In this example we want to find the strain along [001] under uniaxial stress at which the mean nearest-neighbour distance of BaSrHfTiO6 (Cm) comes to 2.1277 Å, within 0.0010 Å. We answer this with calculations using PET-MAD-S 1.6 in UPET. Only -2, -1, 0, +1 and +2 % are available as settings for the runs, and any answer must be chosen from among them.

At 0 %, the starting point of the search, the result is 2.1347 Å.

Since the result so far is too high and since stretching a crystal usually moves its atoms apart, the sensible next step is −2 %. Running it gives 2.1216 Å.

The last two runs define a straight line that crosses the target at around −1.1 %. At −1 %, the closest setting to that, the result is 2.1282 Å.

That result is close enough to the target, 2.1277 Å, and the search ends after three runs.